### Search over strain along [110] under uniaxial stress for a set uniaxial stress of ZrVTe8 (P422)

Target: a uniaxial stress of 0.391 GPa for ZrVTe8 (P422), within 0.070 GPa. To get there, the strain along [110] under uniaxial stress is changed and each run is calculated in VASP 6.6.1 with PBEsol. Calculations are limited to -1, -0.5, +0.5 and +1 %.

Beginning with +1 %, the value comes out at 0.700 GPa.

Current value too high. As more stretching needs more tensile stress, +0.5 % is the setting to try now. It gives 0.361 GPa. Target reached, and the search ends after two runs.